Control of the volume per atom of Al3Ni2 (P-3m1) by way of the strain along [0001] under uniaxial stress

This search looks for the strain along [0001] under uniaxial stress at which the volume per atom of Al3Ni2 (P-3m1) equals 13.574 Å³, with a tolerance of 0.010 Å³. The calculations are done with PBEsol in the unnamed plane-wave code. No setting other than 0, +1, +2 and +3 % is available for a run.

A first calculation at 0 % yields 13.488 Å³. It is established that stretching a crystal usually gives it more volume. With the value so far too low, the search continues at +1 %. The result is 13.574 Å³. With the target at 13.574 Å³, the result falls within the tolerance. The search therefore stops.